The minimum direct gap of InAlSb2 (P-4m2) is calculated at several values of pressure with LDA in VASP, until it reaches 1.051 eV to within 0.020 eV. Runs can be carried out at 0, 2, 4 and 8 GPa, and nowhere in between.

The search begins at 0 GPa, which gives 0.555 eV. With the first result too low at an end of the range, only one side of the settings was left to try. Setting 2 GPa came next and yielded 0.799 eV. A straight line through the last two runs reaches the target at about 4.1 GPa. The nearest available setting is 4 GPa, which gives 1.011 eV.

Continuing in the same direction, the next run at 8 GPa gives 1.056 eV. The result is within the tolerance, and no further runs are needed. By interpolation, a value of exactly 1.051 eV corresponds to about 7.56 GPa.